## Selection of crystals that contain zirconium by effective electron mass

For 9 crystals that contain zirconium, the effective electron mass is calculated successively with PBE in CP2K 2026.2 until one is found with a value of 0.28 mₑ, within 0.04 mₑ.

The minimum direct gaps of the candidates are known from previous calculations and are given below.

```
candidate           minimum direct gap (eV)
ZrHfSiGeO8 (I-4m2)                     4.67
ZrTiO4 (I-4m2)                         2.47
SrZrO3 (P4mm)                          3.71
ZrHfGe2O8 (Pmmm)                       0.82
KScZr2O6 (P4/mmm)                      1.97
ZrTiGe2O6 (Pmm2)                       2.22
ZrTiSn2O6 (P4mm)                       2.38
ZrSiGePbO8 (P2)                        1.13
Mg4ZrHfO8 (C2/m)                       4.17
```

In crystals that contain zirconium, a larger minimum direct gap has usually been associated with a larger effective electron mass. This observation, limited to crystals that contain zirconium, guides the order in which candidates are examined. For KScZr2O6, the first candidate, the effective electron mass is found to be 0.87 mₑ. This result is too high, so a crystal with a smaller minimum direct gap is taken next: ZrHfGe2O8, whose minimum direct gap is 0.82 eV. It gives 0.25 mₑ. This crystal is therefore the one sought, and the search concludes.